The aim here is to find the strain along [010] under uniaxial stress that gives W4TeSe4S3 (Cm) a band gap of 2.043 eV within 0.006 eV. All calculations were done with PBE0@PBE in GPAW 26.7.0. The structures used here are those obtained from an earlier relaxation with r2SCAN+D3(BJ). Only -1.6, -0.8, 0 and +1.6 % can be used as settings.

A first run at 0 % results in 2.010 eV. The result falls short of the target, but from one run I cannot tell whether to increase or decrease the setting. A second run at -1.6 % gives 2.042 eV. That is close enough to the target of 2.043 eV, and no further runs were needed.